### How the mean nearest-neighbour distance of LaSe (rock salt) responds to thickness of a film with (110) faces

We seek the thickness of a film with (110) faces for which the mean nearest-neighbour distance of LaSe (rock salt) equals 2.934 Å within 0.001 Å. The calculations are done with LDA using Quantum ESPRESSO 7.5. Runs were possible only at the settings 6.3, 8.5, 10.6 and 12.7 Å.

A first calculation at 8.5 Å returns 2.927 Å. This undershoots the target. To learn which way to move, we try 12.7 Å. The result is 2.940 Å.

The runs at 8.5 Å and 12.7 Å lie on opposite sides of the target. The next setting, 10.6 Å, lies between them. It yields 2.934 Å. The tolerance is met, and the search stops after three runs.